### Strain normal to the plane of Y (hcp) as a function of biaxial strain in the (11-20) plane

We look for the biaxial strain in the (11-20) plane that brings the strain normal to the plane of Y (hcp) to 0.480 % (tolerance 0.090 %), calculating with PBEsol in Quantum ESPRESSO 7.5. The calculations can be run at -1.5, -0.75, +0.75 and +1.5 % and at no other settings.

The search begins at +0.75 %, with a result of -0.468 %. So far the result is too low. It is known that a crystal that is stretched in a plane usually gets thinner across it, so -0.75 % is the next setting to try. It gives 0.510 %.

The run at -0.75 % gives 0.510 %, which meets the target of 0.480 %. In total this needed two runs. The runs suggest, by interpolation, that exactly 0.480 % lies at about -0.704 %.